At which strain along [0001] under uniaxial stress does the volume per atom of AgBiO3 (R-3) come to 14.603 Å³, within 0.010 Å³? This was determined from PBEsol calculations in the unnamed code. It should be kept in mind that calculations are possible at 0, +1.2, +2.4 and +3.6 % and at no other settings.

Starting at +3.6 %, the result is 14.691 Å³. The value so far is too high. Since stretching a crystal usually gives it more volume, the next run uses +2.4 %, which gives 14.604 Å³. This falls within the tolerance, so the search is complete after two runs.